The aim here is to find the biaxial strain in its plane at which NbSe2 (single layer) has a minimum optical phonon frequency of 111.5 cm⁻¹ to within 0.5 cm⁻¹. We address this with PET-MAD-S 1.6 in UPET 0.3.1. Runs are available at -2.4, -1.2, 0, +1.2 and +2.4 % and at no other settings.

At 0 %, the starting point, the result is 109.2 cm⁻¹. That falls short of the target. To find out which way the setting should move, we ran a second calculation at +1.2 %, which gives 106.9 cm⁻¹.

From a straight line through the last pair of results, the target should be reached near -1.2 %. The nearest setting available to us is -1.2 %, and it yields 111.8 cm⁻¹. This meets the target of 111.5 cm⁻¹ within the tolerance, which concludes the search.